**Finding the shear strain between [110] and [001] that gives InP (zinc blende) a chosen band gap**

For InP (zinc blende), the question is which shear strain between [110] and [001] brings the band gap to 1.041 eV, within 0.007 eV. Runs with HSE06@PBE in GPAW settle it. Before these calculations were made, the structures were relaxed with PBE, a different method. Calculations are available only at the following settings: 0, +1.2, +2.4 and +3.6 %.

The first run, at +3.6 %, gives 0.938 eV. A value that is too low at the very edge of the range leaves only one side to search. Of the settings on that side, +2.4 % comes next. It gives 0.992 eV.

A linear estimate from the last two runs places the target near +1.3 %. We take the nearest available setting, +1.2 %, and obtain 1.037 eV. This lies within the tolerance of the target, so the search ends after three runs.